Target: a band gap of 2.63 eV, within 0.20 eV, among 11 crystals that contain silicon. Calculations run one candidate at a time, with HSE06 in Quantum ESPRESSO. Structures were relaxed beforehand with PBE.

Known mean atomic mass of each candidate:

| candidate | structure | mean atomic mass (u) |
|---|---|---|
| SiC | P3m1 | 20 |
| TiSiC2 | P6_3mc | 25 |
| BaSc2Si2 | P4mm | 57 |
| BaSi2 | Pnma | 64 |
| SiC | wurtzite | 20 |
| OsSi | P2_13 | 109 |
| HfSi5C6 | P3m1 | 33 |
| TiSiS4 | P2 | 34 |
| Cs2Li2SiO4 | P-1 | 41 |
| TiSiO4 | P2 | 23 |
| TiSi3C4 | P3m1 | 23 |

Earlier results for crystals that contain silicon show that those with a higher mean atomic mass mostly have a smaller band gap. This guides the choice. A first calculation for TiSiC2 gives 1.86 eV. Since the value is too low, SiC (P3m1) is tried next for its lower mean atomic mass of 20 u. It gives 2.74 eV. This is the crystal sought, and the search ends.